### Which share of Ga replaced by In gives AlGa5N6 (P31m) the right band gap

So, for AlGa5N6 (P31m): which share of Ga replaced by In brings its band gap to 1.77 eV, to within 0.10 eV? We'll work it out with PBE0@PBE, using GPAW. For the structures, we started from ones relaxed with r2SCAN. The runs are limited to 0, 20, 60, 80 and 100 %, with nothing in between.

Our first run is at 60 %, and it comes out at 2.66 eV. We're over the target. To see which way things go, we try 0 %, and that gives 4.23 eV. A straight line through the last two runs hits the target at about 94 %. The nearest setting we can use is 100 %, which gives 1.80 eV. That's within the tolerance of the target, so we can stop here.

The table below lists every run described so far, in the order it was made.

```
share replaced (%),band gap (eV)
60,2.66
0,4.23
100,1.80
```